Here we look for the pressure at which the lattice parameter a of GaInTeSe (P-6m2) equals 3.99 Å, within 0.01 Å, based on PBE+D3(BJ) calculations in GPAW. Runs are available only at the following settings: 0, 1, 2 and 4 GPa.

The search starts at 1 GPa, which gives 4.02 Å. At this point the value is too high. We know that pressure usually shortens the lattice parameters. Following that, the next choice is 4 GPa, and the result is 3.94 Å.

The last two runs, joined by a straight line, give an estimate of about 2.1 GPa. The next run therefore goes to 2 GPa, the nearest available setting, giving 3.99 Å. That falls within the tolerance, which completes the search in three runs.